Finding the pressure at which Ga2B3As2N3 (Cm) reaches a given lattice parameter a

The task is to determine at which pressure the lattice parameter a of Ga2B3As2N3 (Cm) comes to 9.99 Å within 0.01 Å. Each run is a PBE calculation in VASP 6.6.1. The setting cannot be varied freely here, because results can be obtained at 0, 2, 4 and 6 GPa and at no other values.

We begin at 0 GPa and obtain 10.03 Å.

So far the value is too high. Since pressure usually shortens the lattice parameters, the next setting should lie on the side that corrects this, and we therefore try 2 GPa, which gives 9.99 Å. That is close enough to 9.99 Å to meet the tolerance, and the search is therefore finished.